# Matching a required minimum direct gap within a set of crystals of space group P3m1

This search targets a minimum direct gap of 3.00 eV (within 0.20 eV) among 10 crystals of space group P3m1. I calculate candidates one by one with PBE0@PBE in GPAW 26.7.0. Before these calculations, I relaxed the crystal structures with a different method, r2SCAN. The following table lists the mean atomic mass of all candidates, which is known beforehand.

| candidate | mean atomic mass (u) |
|---|---|
| CdZnS2 | 60.48 |
| Cd5HgS6 | 79.58 |
| AlB5N6 | 13.76 |
| InAlSb2 | 96.33 |
| Cd4Se3S | 89.83 |
| ZnSe | 72.18 |
| Mg3Se2S | 43.82 |
| Ga3AlAs4 | 66.98 |
| CaGaGeH | 45.86 |
| ZrSi2GeO8 | 29.00 |

Since earlier results for crystals of space group P3m1 mostly pair a higher mean atomic mass with a smaller minimum direct gap, I use the mean atomic mass to pick which candidate to try.

1. AlB5N6 is calculated first and gives 7.06 eV.
2. The value lies above the target, so I select Ga3AlAs4, with a higher mean atomic mass of 66.98 u. I find 2.09 eV.
3. A linear estimate from the last two points gives a mean atomic mass of about 57.24 u. I therefore calculate CdZnS2, with 60.48 u the closest remaining, and get 2.91 eV.

I therefore take this crystal as the one I was looking for, since its result meets the target within the tolerance. In total I made three runs.